**Data on La4NiO8 (Cmmm): volume per atom versus strain along [001] under uniaxial stress**

This section follows a search for the strain along [001] under uniaxial stress that brings the volume per atom of La4NiO8 (Cmmm) to 13.386 Å³, with a tolerance of 0.005 Å³, based on PBEsol runs in VASP. Runs are available at -1, -0.5, 0, +0.5 and +1 % and at no other settings, which means the setting in question can only be one of these.

Starting at -1 %, the calculation gives 13.337 Å³. It is known that stretching a crystal usually gives it more volume. With the current value too low, this pointed the search toward -0.5 %, and the run there gave 13.361 Å³. A linear estimate from the last two results places the target near +0.02 %. The closest setting available is 0 %, where the value is 13.385 Å³. The result is within the tolerance of the target, which concludes the search.